The question is which of 12 crystals that contain aluminium has a formation energy of -1.08 eV/atom, within 0.03 eV/atom. I calculate the formation energy with r2SCAN in the unnamed code, one candidate at a time.

Earlier calculations give the volume per atom for each candidate, listed below.

```
candidate            volume per atom (Å³)
AlBN2 (P3m1)                        8.175
Al7Sb2As4P (R3m)                   24.310
Al2Ga4Sb3As3 (P3m1)                25.800
Al5CoRu4 (P4/mmm)                  12.917
Nb3Al5 (P4/mmm)                    16.260
AlBP2 (P3m1)                       16.007
AlGaIn2As4 (P-4m2)                 25.504
Al2SbP (R3m)                       24.760
Ta2Al3 (P4/m)                      16.201
Al3Ga2InN6 (Pm)                    11.513
Al2CuMo2 (I4mm)                    14.386
TiNbAlC (P-3m1)                    14.221
```

Earlier results for crystals that contain aluminium show that those with a larger volume per atom mostly have a higher formation energy, and I use that to guide the choice. I start with Al2SbP, which gives -0.42 eV/atom. Too high, so I move to a smaller volume per atom. Al3Ga2InN6 has 11.513 Å³ and comes out at -0.99 eV/atom. Going by a straight line through the last two results, the target lies near a volume per atom of 9.421 Å³. The closest remaining candidate is AlBN2, at 8.175 Å³, which gives -1.10 eV/atom. This lies within the tolerance, so the search ends with this crystal after three runs.